# Band gap among crystals of space group P6_3/mmc

Task: pick out, from 14 crystals of space group P6_3/mmc, one with a band gap of 5.92 eV (within 0.10 eV). The band gap comes from HSE06 runs in VASP 6.6.1, one crystal per run. The geometries come from an earlier relaxation with r2SCAN.

The table below gives the known mean atomic mass of each candidate.

\begin{tabular}{lr}
\hline
candidate & mean atomic mass (u) \\
\hline
Ag2AuSn3 & 128 \\
Ag3Sn & 111 \\
AlCuS2 & 39 \\
AlAgS2 & 50 \\
AlAgSe2 & 73 \\
AlAgO2 & 42 \\
Sn & 119 \\
ZnMoN2 & 47 \\
MgCrN2 & 26 \\
Hf2TlC & 143 \\
ScAlO3 & 24 \\
MoN2 & 41 \\
Ag3Sb & 111 \\
AlAuO2 & 64 \\
\hline
\end{tabular}

Among crystals of space group P6_3/mmc, a higher mean atomic mass mostly goes with a smaller band gap. We use this to choose the next candidate.

First up is Sn, with a result of 0.00 eV.

The value falls short. We choose ScAlO3 next, since its mean atomic mass, 24 u, is lower. It gives 5.94 eV.

The search ends here. This crystal is the one.